At which biaxial strain in the (100) plane does the volume per atom of AgW6 (Fmmm) reach 15.71 Å³? A deviation of 0.03 Å³ is allowed. The runs use PBEsol in VASP. The settings at which a calculation may be performed are restricted to -1.6, -0.8, 0, +0.8 and +1.6 %.

Start at 0 %. The result is 15.85 Å³. So far the result was too high. It is known that stretching a crystal usually gives it more volume. That pointed to -1.6 % as the next setting. The run gave 15.59 Å³.

The last two runs give a straight line. That line hits the target at roughly -0.86 %. So the next run is at -0.8 %. It yields 15.72 Å³. The value is close enough to the target. No further runs are needed.

The next table gathers the runs. Each row is one run, in the order it was made.

| strain (%) | volume per atom (Å³) |
|---|---|
| 0 | 15.85 |
| -1.6 | 15.59 |
| -0.8 | 15.72 |